## Searching crystals of three elements for a given volume per atom

Here the aim is to find, among 13 crystals of three elements, one with a volume per atom of 16.744 Å³, within 0.800 Å³. The calculations use PBEsol in VASP 6.6.1 and cover one candidate at a time.

The table lists each candidate with its mean atomic mass, which is already known.

```
candidate  structure  mean atomic mass (u)
Al3FeNi2       P-3m1                 42.36
RuWSi2       Heusler                 85.27
ZrTa2Ga9        C2/m                 90.05
K5AgS3         P-62m                 44.39
Ga3AlAs4          Pm                 66.98
In2BiP           R3m                117.40
Ti3W3Sb2         R32                117.33
LaPbB12       P4/mmm                 33.99
NaIO4         I4_1/a                 35.65
Mn2AlAs3       P-6m2                 60.27
RuPbO3          Imma                 71.25
CoPtF6           R-3                 46.00
V2SiN         P4/mmm                 35.99
```

Earlier results for crystals of three elements show that those with a higher mean atomic mass mostly have a larger volume per atom. This guides the choice.

The search begins with CoPtF6, which gives 12.248 Å³. This falls short of the target. The next crystal, Ga3AlAs4, has a higher mean atomic mass of 66.98 u. Its result is 22.733 Å³. By a linear estimate, the target needs a mean atomic mass of about 55.00 u. Among the remaining crystals, Mn2AlAs3 is closest (60.27 u). It gives 16.497 Å³. So this crystal meets the target of 16.744 Å³. The search stops.